Searching crystals of three elements for a wanted transverse speed of sound

Which of 14 crystals of three elements has a transverse speed of sound of 2.664 km/s, within 0.090 km/s? The transverse speed of sound is calculated with MACE-MPA-0 in MACE, one candidate at a time. The following table gives the mean atomic mass, which is known in advance for all candidates:

| candidate | structure | mean atomic mass (u) |
|---|---|---|
| YZnNi4 | Cmmm | 64.84 |
| AlMoN2 | Pmma | 37.74 |
| Zn3CdO4 | I-42m | 46.57 |
| SiSn2Pb | R3m | 118.18 |
| SnPb3Te4 | Pm-3m | 156.34 |
| Al8Cu3Rh | C2 | 42.45 |
| Zn5CuO6 | P31m | 40.54 |
| Ru4WMo3 | P-6m2 | 109.50 |
| CoNi6Pd | P4/mmm | 64.69 |
| YGaO3 | cubic perovskite | 41.33 |
| AlCu2Pt | I-4m2 | 87.29 |
| NbCo4Mo | C2/m | 70.76 |
| NbMoAs4 | P2/c | 81.42 |
| AlGaMo6 | Pm-3 | 84.05 |

Among crystals of three elements, earlier results show that a higher mean atomic mass mostly goes with a lower transverse speed of sound. We use this to choose the next candidate. As a first candidate, SnPb3Te4 gives 1.659 km/s. The result is too low, so the search moves to a lower mean atomic mass. For SiSn2Pb, with 118.18 u, the value is 1.369 km/s. The result for SiSn2Pb moved away from the target, against the rule of thumb, so mean atomic mass is not all that counts. The search goes on. With the value below the target, YZnNi4 is chosen for its lower mean atomic mass of 64.84 u. It yields 2.860 km/s. Taking a straight line through the last two points, the target falls at a mean atomic mass of about 71.85 u. Nearest among the rest is NbCo4Mo at 70.76 u, giving 2.668 km/s. The result for NbCo4Mo is 2.668 km/s, which meets the target. That makes four runs in all.